Shear strain between [010] and [100] and the minimum direct gap of ZrHf3O8 (Amm2)

At which shear strain between [010] and [100] does the minimum direct gap of ZrHf3O8 (Amm2) come to 4.270 eV, within 0.020 eV? I used PBE calculations in VASP to find out. I can only run the calculation at the following settings: 0, +1.8, +3.6 and +5.4 %.

My first run was at 0 %, and the result is 4.450 eV. My first run used a setting at one end of the range, and its value came out too high. That leaves only the settings on one side, so I ran +1.8 % next. It gives 4.375 eV. Taking the last two runs and joining them by a straight line gives about +4.3 % for the target. Running +3.6 %, the closest available, gives 4.260 eV. That result lies close enough to the target of 4.270 eV, and the search stops after three runs.